Selection of crystals of space group R-3 by band gap

The search seeks, among 11 crystals of space group R-3, one with a band gap of 1.462 eV to within 0.100 eV, calculating each candidate in turn with PBEsol in Quantum ESPRESSO. Earlier calculations provide the formation energy for every candidate, as shown below.

| candidate | formation energy (eV/atom) |
|---|---|
| NaBrF6 | -1.48 |
| MgAg2C2O6 | -1.35 |
| VInO3 | -1.74 |
| AlCuC2O6 | -1.62 |
| TaSn2BiO6 | -1.76 |
| Mg3TeO6 | -2.15 |
| YCu3S3 | -0.92 |
| MgSiS3 | -0.91 |
| VCuO3 | -1.79 |
| NaPF6 | -2.78 |
| La2YAlO6 | -3.42 |

The choice is guided by earlier results for crystals of space group R-3, in which the band gap is mostly smaller where the formation energy is higher. For VInO3, the first candidate, the band gap comes out as 2.203 eV. The value is too high. NaBrF6 is calculated next, because its formation energy of -1.48 eV/atom is higher. The result is 3.591 eV. NaBrF6 moves the result away from the target, so more than formation energy matters. To lower the result, MgSiS3, with a higher formation energy of -0.91 eV/atom, is calculated next: 1.513 eV. The search ends here, as this crystal fulfils the requirement.